The mean nearest-neighbour distance of SiBPN4 (R3) is to be brought to 1.5019 Å, with a tolerance of 0.0020 Å, by varying the biaxial strain in the (10-10) plane. All values are obtained from PBEsol calculations in VASP. Calculations can be carried out at the following settings only: 0, +1.5, +3 and +4.5 %.

The search is begun at 0 %, where 1.4977 Å is found. It is known that stretching a crystal usually moves its atoms apart. With the current value too low, the setting is therefore moved to +3 %, and 1.5163 Å is obtained. Since the target falls between the values obtained at 0 % and +3 %, an intermediate setting, +1.5 %, is chosen. The result is 1.5068 Å. The search is ended without success. Although 1.5019 Å is bracketed by the results for 0 % and +1.5 %, both lie outside the tolerance. The best available setting is 0 %, with 1.4977 Å, while interpolation suggests that the target would be reached at about +0.7 %.